Which biaxial strain in the (0001) plane gives GaB4P2N3 (R3m) the wanted volume per atom?

The question here is at which biaxial strain in the (0001) plane the volume per atom of GaB4P2N3 (R3m) reaches 9.693 Å³, within 0.020 Å³. Calculations with PET-OMAD-S in UPET answer it. One thing to be aware of is that the setting cannot be varied freely. Runs are possible at 0, +1, +2 and +3 % and at no other values.

Starting at 0 %, the value is 9.249 Å³. The current result is too low, and stretching a crystal usually gives it more volume. Putting those two together, the next setting to try was +2 %. It gave 9.555 Å³. Drawing a straight line through the last two results puts the target at roughly +2.9 %. The closest setting I could use is +3 %, and it gives 9.701 Å³. This result is within the tolerance, which ends the search.